At which share of N replaced by B does the distance to the site's neighbours of ZrN (rock salt) reach 2.3009 Å, within 0.0020 Å? Calculations with PET-MAD-S 1.6 in UPET 0.3.1 answer this. Calculations are available only at the following settings: 0, 6.25, 12.5 and 25 %.

Starting at 12.5 %, the run gives 2.3113 Å.

The result exceeds the target. A second run at 0 %, needed to find the direction, yields 2.3000 Å.

Here the result meets the tolerance, and the search ends.

Exactly 2.3009 Å would follow at about 1.00 %, interpolated between the runs.